In this example we ask which of 9 crystals of space group R-3m has a linear thermal expansion coefficient at 300 K of 12.27 ×10⁻⁶/K, within 0.60 ×10⁻⁶/K. The linear thermal expansion coefficient at 300 K is calculated for one candidate at a time, using PBEsol in VASP 6.6.1.

The table below lists the shear modulus of each candidate, as known from earlier calculations.

```
candidate,shear modulus (GPa)
Hf2VB6,237.55
RbYO2,51.51
Ti2VB6,259.77
TiMo2B6,193.54
NaBiSe2,22.19
Zr2VB6,226.13
Ba2AsCl,16.23
LuZr2B6,227.78
LaCuO2,26.90
```

Among crystals of space group R-3m, a higher shear modulus has mostly gone together with a smaller linear thermal expansion coefficient at 300 K in earlier results. This helps us decide which candidate to try next. We begin with Ba2AsCl. Its linear thermal expansion coefficient at 300 K comes out as 22.15 ×10⁻⁶/K. The result lies above the target. We therefore turn to TiMo2B6, which has a higher shear modulus of 193.54 GPa, and obtain 5.65 ×10⁻⁶/K. We are below the target, so we look for a lower shear modulus. The choice falls on RbYO2, with 51.51 GPa, which gives 12.62 ×10⁻⁶/K. Since the value lies within the tolerance, this is the crystal we set out to find. In total the search required three runs.